Selection of films that contain nickel by maximum atomic spin moment

Among 14 films that contain nickel, one with a maximum atomic spin moment of 1.86 μB, within 0.10 μB, was sought. Candidates were calculated one after another with PBEsol, using SIESTA. Structural relaxation had been done beforehand with PBE.

The following table lists the density of states near the Fermi level of every candidate, as obtained in earlier calculations.

\begin{tabular}{lrrr}
\hline
candidate & crystal structure & film & DOS within 0.2 eV of the Fermi level (states/eV per atom) \\
\hline
CoNiRu(11-20) & P3m1 & 3.9 Å & 1.69 \\
Ni6PtGe(111) & – & 8 Å, Ge at the surface & 1.58 \\
Fe3Ni3Pt2(111) & – & 9 Å, Ni at the surface & 0.98 \\
Fe4Ni(010) & Fmmm & 6.0 Å & 0.97 \\
FeNi6Pt(111) & – & 8 Å, Fe at the surface & 1.43 \\
Mn4Al6Co5Ni5(110) & – & 10 Å, Mn at the surface & 0.67 \\
NiPd(11-20) & R-3m & 8.1 Å & 1.76 \\
CoNi3B2(110) & Fmm2 & 5.4 Å & 1.00 \\
CoNiCu(010) & Imm2 & 7.2 Å & 1.28 \\
AlCo2Ni2Pt(001) & – & 13 Å, Al at the surface & 1.16 \\
FeNi3(111) & Cu3Au type & 6.1 Å & 0.93 \\
NiPt2Mo(100) & – & 9 Å, Ni at the surface & 1.18 \\
Ni3Pt2(100) & C2/m & 7.5 Å & 1.72 \\
MnInNi2(110) & Heusler & 6.4 Å & 0.74 \\
\hline
\end{tabular}

Earlier results for films that contain nickel showed that those with a higher density of states near the Fermi level mostly had a smaller maximum atomic spin moment, and this guided the choice of candidates. The first candidate was Ni3Pt2(100), whose maximum atomic spin moment came out as 0.86 μB. The value lay below the target, so CoNiCu(010), with a lower density of states near the Fermi level (1.28 states/eV per atom), followed. It gave 1.86 μB. With this result the crystal sought was found, and no further candidates were calculated.